### Adjusting biaxial strain in the (001) plane to reach a specified volume per atom in InAlSb2 (P-4m2)

At which biaxial strain in the (001) plane does the volume per atom of InAlSb2 (P-4m2) reach 30.981 Å³, within 0.050 Å³? Calculations with PBEsol in GPAW 26.7.0 are used to find it. Calculations are limited to -2.25, -1.5, -0.75 and 0 %.

Starting at 0 % gives 31.517 Å³.

Because stretching a crystal usually gives it more volume, a value that is too high calls for a move toward -0.75 %. That run gives 31.296 Å³.

A linear estimate from the last two runs puts the target near -1.82 %. The next run is at -1.5 %, the closest setting available, and gives 31.067 Å³.

Not yet far enough. The search continues to -2.25 %, where the result is 30.832 Å³.

Between the neighbouring settings -2.25 % and -1.5 % the result passes through 30.981 Å³, yet neither is within tolerance. The nearer of the two is -1.5 %, giving 31.067 Å³. The linear estimate for the target is about -1.77 %.